The search covers 9 crystals that contain tantalum, with a target elastic constant C11 of 213 GPa and a tolerance of 10 GPa. Calculations are made with PBEsol in Quantum ESPRESSO 7.5, one candidate at a time.

The table below lists the volume per atom of every candidate, as obtained in earlier calculations.

| candidate | structure | volume per atom (Å³) |
|---|---|---|
| TaAu | P4/mmm | 16.9 |
| HfTaNbC3 | I4mm | 11.3 |
| TiTaAl2 | P4/mmm | 16.1 |
| TaRu3 | Cu3Au type | 14.3 |
| TiTaNb2 | Heusler | 17.2 |
| TaP | I4_1md | 15.4 |
| LiTaSe3 | R3c | 21.3 |
| TaMoN | P3m1 | 12.6 |
| LiTaTe2 | P6_3/mmc | 22.0 |

Earlier results for crystals that contain tantalum show that those with a larger volume per atom mostly have a lower elastic constant C11. This is used to guide the choice of candidates. An elastic constant C11 of 432 GPa is obtained for TaRu3, the first candidate. This is too high, so a crystal with a larger volume per atom is taken next: TiTaNb2, with 17.2 Å³. It gives 215 GPa. This crystal is therefore the one that was sought, and the search ends.